We search 12 crystals of space group P3m1 for one whose cohesive energy equals 5.572 eV/atom within 0.100 eV/atom. Each candidate requires a calculation with RPA@HF, carried out in VASP 6.6.1. The geometries entering these calculations come from an earlier relaxation with r2SCAN.

The mean atomic mass is already known for each candidate and is listed below.

| candidate | mean atomic mass (u) |
|---|---|
| GaAlN2 | 31.18 |
| AlAgS2 | 49.74 |
| AlInAsP | 61.92 |
| LiInTe2 | 94.24 |
| AlAgO2 | 41.71 |
| GaAgO2 | 52.40 |
| Si4GeC5 | 24.50 |
| LiAlTe2 | 72.28 |
| AlInSbAs | 84.62 |
| AlAgSe2 | 73.20 |
| Si4SnC5 | 29.11 |
| AgGaS2 | 60.43 |

Since earlier results for crystals of space group P3m1 show that a higher mean atomic mass mostly comes with a lower cohesive energy, the candidates are chosen with this in mind.

The calculation for AlAgS2, the first candidate, yields 3.625 eV/atom. Too low. We move to a lower mean atomic mass and take Si4GeC5, whose mean atomic mass is 24.50 u. The result is 5.878 eV/atom. A linear estimate from the last two results suggests a mean atomic mass of about 27.93 u. The closest remaining candidate is Si4SnC5, at 29.11 u, which yields 5.633 eV/atom. With this value the target of 5.572 eV/atom is met within the tolerance, and this crystal is taken as the one sought.